Target: a maximum atomic spin moment of 2.337 μB, within 0.080 μB. Candidates: 9 crystals that contain aluminium. I calculate them one by one with WC, in GPAW 26.7.0.

Each candidate's mean nearest-neighbour distance, taken from earlier calculations, is shown below.

| candidate | structure | mean nearest-neighbour distance (Å) |
|---|---|---|
| Mn2AlCo4Ge | P4/mmm | 2.45 |
| TiAl5 | R32 | 2.75 |
| TiAlFe2 | Heusler | 2.50 |
| AlCo | R-3m | 2.47 |
| MnAlCo2 | Heusler | 2.44 |
| AlFe3 | Fm-3m | 2.46 |
| CrAlFe2 | Heusler | 2.43 |
| AlFe2Mo | Heusler | 2.51 |
| Mn3AlC | Pm-3m | 2.04 |

I rely on a trend seen in earlier results for crystals that contain aluminium: a larger mean nearest-neighbour distance usually means a smaller maximum atomic spin moment. I begin with Mn2AlCo4Ge and get a maximum atomic spin moment of 2.724 μB. The result is above the target, so the next pick has a larger mean nearest-neighbour distance. That is AlFe2Mo, with 2.51 Å, and it gives 0.427 μB. Linear estimate: the target lies near a mean nearest-neighbour distance of 2.46 Å. The closest remaining candidate is AlFe3 (2.46 Å), which gives 2.309 μB. This is the crystal I was looking for.